The question here is at which biaxial strain in the (0001) plane the mean nearest-neighbour distance of InP (wurtzite) reaches 2.5432 Å, within 0.0020 Å. I answer it with calculations using PBEsol in VASP. The setup allows runs at -2, -1, 0, +1 and +2 %, with no settings in between or beyond these.

At -2 % the result is 2.5156 Å. So far the result is too low. It is known that stretching a crystal usually moves its atoms apart. That points to 0 % as the next setting, and it gives 2.5433 Å. That is close enough to the target of 2.5432 Å, and the search stops after two runs.